The task is to find the strain along [110] under uniaxial stress at which BAs (zinc blende) has a density of 5.23 g/cm³, within 0.01 g/cm³. The calculations are carried out with PET-MAD-S 1.6 in UPET. Calculations are possible at -2.25, -1.5, -0.75 and 0 %, but not at any setting in between.

At −1.5 %, the first calculation gives 5.26 g/cm³.

The current value is too high, and stretching a crystal usually lowers its density. This points towards −0.75 %, where the result is 5.23 g/cm³.

This result is close enough to the target, so no further runs are needed.